We want the strain along [001] under uniaxial stress at which AlGaBiAs (Pmm2) has a volume per atom of 28.403 Å³, to within 0.020 Å³. The runs use PBE in GPAW 26.7.0. The available settings are -1, 0, +1 and +2 %. There are no runs at any other setting.

The first run is at 0 % and gives 28.240 Å³.
We know that stretching a crystal usually gives it more volume. With the current value too low, that points to +2 %, and the run there gives 28.460 Å³.
Since the target lies between the values at 0 % and +2 %, we pick +1 % from that range. Result: 28.348 Å³.
The results for +1 % and +2 %, two neighbouring settings, lie on either side of 28.403 Å³. Neither is within the tolerance. Closest is +1 %, at 28.348 Å³. Joining the two results with a straight line, the target is reached at about +1.5 %.